We search among 11 crystals that contain zinc for one with a c-axis Drude plasma energy of 3.8 eV within 0.2 eV, computing one candidate after the other with PBEsol in the unnamed code.

We start from the Fermi velocity of the candidates, which earlier calculations provide and the following table shows.

```
candidate  structure  mean Fermi velocity (×10⁵ m/s)
Zn3Ni         P4/mmm                            6.60
ZnPt         WC type                            7.12
MgZn2Cu       P4/mmm                           10.95
Zn2CuPd       P4/mmm                            8.65
Sc2ZnGa       P4/mmm                            3.42
ZnPd          P4/mmm                           10.89
Zn2CuAg       P4/mmm                           12.11
Zn3Pt          P-6m2                            7.54
BaZn2Ni          R3m                            4.57
ZnPt          P4/mmm                           11.41
LaZnAl         P-6m2                            3.12
```

To choose candidates, we use a trend from earlier results: among crystals that contain zinc, a higher Fermi velocity mostly comes with a higher c-axis Drude plasma energy.

1. We start with Zn2CuPd, which gives 8.2 eV.
2. Since the value is too high, we choose LaZnAl, with a lower Fermi velocity of 3.12 ×10⁵ m/s, and obtain 3.8 eV.

That matches the target 3.8 eV within the tolerance, and the search stops at this crystal after two runs.